## Finding the biaxial strain in the (001) plane that gives Li5GaTeN2 (P4/mmm) a target mean nearest-neighbour distance

This search looks for the biaxial strain in the (001) plane that brings the mean nearest-neighbour distance of Li5GaTeN2 (P4/mmm) to 2.125 Å, to within 0.001 Å, using PBE calculations in SIESTA 5.4.2. The set of permitted settings is limited to -1, -0.5, 0, +0.5 and +1 %.

The first run, at +1 %, gives 2.143 Å. It is known that stretching a crystal usually moves its atoms apart. As the value so far is too high, 0 % is the appropriate next setting. It yields 2.134 Å. From the last two runs, a linear estimate places the target at about −1.00 %. At −1 %, the nearest setting available, the result is 2.125 Å. This is within the tolerance of the target, and the search ends after three runs.